The question here is which of 14 crystals of three elements reaches a volume per atom of 10.10 Å³, within 0.70 Å³. Candidates are calculated one after the other with LDA, using SIESTA 5.4.2.

For every candidate, the mean atomic mass is already known. It is given in the following table.

| candidate | structure | mean atomic mass (u) |
|---|---|---|
| BeSO4 | F-43m | 17.51 |
| YScO3 | R-3 | 36.37 |
| GaAlN2 | Pmn2_1 | 31.18 |
| Mg3ZnO4 | C2/m | 25.29 |
| InSbSe3 | R3m | 94.70 |
| ZnSiN2 | R-3m | 30.37 |
| ZnFeTe2 | R3m | 94.11 |
| KYSe2 | R-3m | 71.49 |
| Al2CuRu | P4/mmm | 54.64 |
| GeSnC2 | P-6m2 | 53.84 |
| Zn6Se5S | P3m1 | 68.27 |
| HfSi2O6 | C222 | 36.74 |
| YAgO2 | P6_3/mmc | 57.19 |
| Ta2NbN3 | Cm | 82.80 |

For crystals of three elements, the mean atomic mass and the volume per atom have mostly risen together in earlier results. Those with a higher mean atomic mass tend to have a larger volume per atom, and this guides the choice. The first candidate is ZnSiN2, and its volume per atom comes out as 8.38 Å³. That is below the target. The next candidate therefore has a higher mean atomic mass: HfSi2O6, at 36.74 u, which gives 16.47 Å³. A linear estimate from the last two results places the target near a mean atomic mass of 31.72 u. The closest remaining candidate is GaAlN2, at 31.18 u. It gives 10.69 Å³. It matches the target of 10.10 Å³, so the search ends here.